# A crystal with the wanted effective hole mass among crystals that contain yttrium

The question was which of 10 crystals that contain yttrium has an effective hole mass of 0.56 mₑ, within 0.05 mₑ. I calculated the effective hole mass one candidate at a time with r2SCAN in the unnamed plane-wave code. For each candidate, the band gap is known from previous calculations:

| candidate | band gap (eV) |
|---|---|
| Lu3YO6 (Cm) | 4.7 |
| YSc2N3 (I4/mmm) | 0.4 |
| Y3Ga2InN6 (Cm) | 1.7 |
| Y2TaNbO8 (C2) | 4.2 |
| LuYO3 (R-3c) | 3.7 |
| YAlN2 (P3m1) | 2.4 |
| Na3Y3Se2S4 (P-1) | 2.6 |
| Y2Bi3SbBr2O8 (I4mm) | 1.5 |
| YScNb2O8 (P2) | 4.0 |
| YAlGaN3 (P3m1) | 1.4 |

Among crystals that contain yttrium, a larger band gap has mostly gone with a larger effective hole mass in earlier results. That steered which candidate I picked next.

I started with YSc2N3, which gave 0.36 mₑ. That is too low, so the next candidate needed a larger band gap: YAlGaN3, with 1.4 eV. It gave 0.59 mₑ. That puts it within the tolerance, so I stopped the search with this crystal.